Which of these 12 crystals that contain caesium has a mean nearest-neighbour distance of 3.805 Å, within 0.030 Å? Each candidate is calculated in turn, with PET-OMat-S in UPET.

Candidates and their known mean atomic mass:

```
candidate             mean atomic mass (u)
Cs2CdPbBr3Cl3 (Cmmm)                  93.1
Cs2CdSnI6 (P4/m)                     125.8
CsRb3Au7Sn2 (R3m)                    154.3
CsYAg8 (C2/m)                        108.5
CsAu (CsCl type)                     164.9
Cs2SnPbI3Cl3 (Pmmm)                  107.9
Cs2SnCl6 (Fm-3m)                      66.4
Cs2TlNiF6 (Fm-3m)                     64.3
Cs2PdPt2Se4 (Fmmm)                   119.8
Cs2InSbBrCl5 (I4mm)                   76.0
CsCu2Cl3 (Cmcm)                       61.1
CsTlBr3 (Fm-3m)                      115.4
```

In crystals that contain caesium, the mean nearest-neighbour distance is mostly larger where the mean atomic mass is higher. Earlier results show this, and we use it to choose.

1. For Cs2InSbBrCl5, the first candidate, the calculation gives 2.941 Å.
2. The result is below the target. So the next pick is CsRb3Au7Sn2, with a higher mean atomic mass of 154.3 u. It gives 2.982 Å.
3. The value falls short. The choice moves to a higher mean atomic mass: CsAu, at 164.9 u. It gives 3.788 Å.

This crystal matches the target 3.805 Å. The search stops after three runs.